# Adjusting share of Y replaced by Sc to reach a target transverse speed of sound in YSb (rock salt)

The aim is to find the share of Y replaced by Sc that brings the transverse speed of sound of YSb (rock salt) to 2.448 km/s, within a tolerance of 0.007 km/s. The calculations are carried out with PBEsol in VASP 6.6.1. It should be recorded that runs were possible at 0, 25, 50, 75 and 100 % and at no other settings.

A first calculation was made at 75 %. It gave 2.549 km/s.

The value exceeds the target, and one run alone does not indicate the direction. A second run at 100 % gave 2.595 km/s.

A linear estimate from the last two results places the target near 20 %. The run at 25 %, the closest setting available, gave 2.510 km/s.

The target was approached but not reached. The next run was therefore made further along, at 0 %, and it gave 2.450 km/s.

This result falls within the accepted tolerance around the target of 2.448 km/s. No further setting was tested.